Calculations with r2SCAN in VASP are used to find the biaxial strain in the (0001) plane that gives ScZnGaO4 (R3m) a band gap of 2.86 eV, with a tolerance of 0.01 eV. Runs are available at -1.2, 0, +1.2 and +2.4 % and at no intermediate or further settings.

The run at 0 % is the first and gives 2.88 eV. The result is too high. A second run at +1.2 % is needed to see the direction of the change and gives 2.92 eV. The wrong direction was chosen in the last step, so the next setting is -1.2 %. It gives 2.86 eV. The result is within the tolerance, which ends the search. In total, three runs were needed.